Screening of crystals that contain lead for a wanted shear modulus

The search concerns 13 crystals that contain lead, of which one with a shear modulus of 27.1 GPa (within 4.0 GPa) is wanted. Each shear modulus is calculated separately with MACE-MPA-0 in MACE. The candidates are listed below together with their formation energy, taken from earlier calculations.

```
candidate,formation energy (eV/atom)
CdSnPb4Te6 (P-3m1),-0.390
TaPbO3 (cubic perovskite),-2.209
Sr2SnPbO6 (P4/mmm),-2.043
BaPb5 (P6/mmm),-0.219
CaAl2PbO6 (P4/mmm),-2.362
NaPb3 (Cu3Au type),-0.117
SrSi2PbO6 (P4/mmm),-2.380
CaPt3PbO8 (R3m),-1.195
Sr2SnPbO6 (C2/m),-2.123
Si2Ge3Pb2C (Fmm2),0.347
Si6SnPb (P-42m),0.206
SrZr2PbO6 (Cm),-2.978
SrSiGePbO6 (Pmmm),-2.137
```

For crystals that contain lead, a higher formation energy has mostly been found together with a lower shear modulus. The next candidate is chosen on this basis.

The first candidate is SrZr2PbO6, for which a shear modulus of 50.2 GPa is obtained.

Too high a value is obtained, so the search moves to a higher formation energy. For TaPbO3, with -2.209 eV/atom, the result is 60.9 GPa.

The value obtained for TaPbO3 does not follow the expected tendency and moves away from the target. The formation energy alone is thus not decisive, and the search proceeds. As the value is too high, CaPt3PbO8 is calculated next, its formation energy being higher at -1.195 eV/atom. The result is 28.9 GPa.

This crystal matches the target of 27.1 GPa, and the search is stopped.